## Finding the biaxial strain in the (001) plane at which VPt2Si3 (Pmc2_1) reaches a target volume per atom

I search for the biaxial strain in the (001) plane that brings the volume per atom of VPt2Si3 (Pmc2_1) to 14.819 Å³ ± 0.040 Å³, calculating with r2SCAN in VASP 6.6.1. Available settings: 0, +1, +2 and +3 %. Calculations at other settings are not possible.

Run one, at 0 %: 14.291 Å³.

Result so far: too low. It is known that stretching a crystal usually gives it more volume, which points to +2 %. That run gives 14.692 Å³.

A straight line through the last two runs reaches the target at about +2.6 %. The nearest available setting is +3 %, which gives 14.896 Å³.

I stop here without a hit. The target, 14.819 Å³, falls between the results for the adjacent settings +2 % and +3 %, and neither result is close enough. I record +3 % as the closest, with 14.896 Å³, and a linear estimate of about +2.6 % for the point where 14.819 Å³ would be reached.